## Finding the biaxial strain in the (0001) plane that gives Rb4PdPtC4 (P-3m1) a target strain normal to the plane

For Rb4PdPtC4 (P-3m1), the biaxial strain in the (0001) plane giving a strain normal to the plane of −0.19 % within 0.02 % is sought through PBEsol calculations in VASP. We considered exclusively the values -3, -1.5, +1.5 and +3 %.

At +1.5 %, the initial calculation yields −0.09 %. At this stage the result is too high. It is known that a crystal that is stretched in a plane usually gets thinner across it. The search therefore moves to +3 %, which yields −0.18 %. The result agrees with the target of −0.19 % within the tolerance, and the search is complete.